We want to find the volume per atom that brings the pressure of Mo (bcc) to -1.1 GPa, within 1.0 GPa. The pressure is calculated with HSE06, using VASP. Runs are possible at 14.938, 15.256, 15.603, 15.892 and 16.209 Å³ and at no other setting.

The search begins at 14.938 Å³. The result is 12.3 GPa. So far the result is too high. It is known that a smaller volume means a higher pressure, and this points to 15.603 Å³ as the next setting. That run gives -1.1 GPa. That result is close enough to -1.1 GPa, and the search stops.